# Pressure as a means of setting the band gap of H2C9S2I2N2 (P-1)

At what pressure does the band gap of H2C9S2I2N2 (P-1) reach 2.11 eV, within 0.02 eV? We answer this with HSE06 calculations in VASP. Prior to these calculations, the structures were relaxed with r2SCAN+rVV10. Runs are limited to 0, 2, 4 and 6 GPa, and no intermediate settings are available.

Starting at 4 GPa, we obtain 1.88 eV. As the result is too low and the direction of change is not yet known, a second calculation follows at 6 GPa. It yields 1.76 eV.

A straight line through the last two runs reaches the target at about 0.2 GPa. The nearest available setting is 0 GPa, which gives 2.11 eV. This lies within the tolerance, and the search is complete after three runs in total.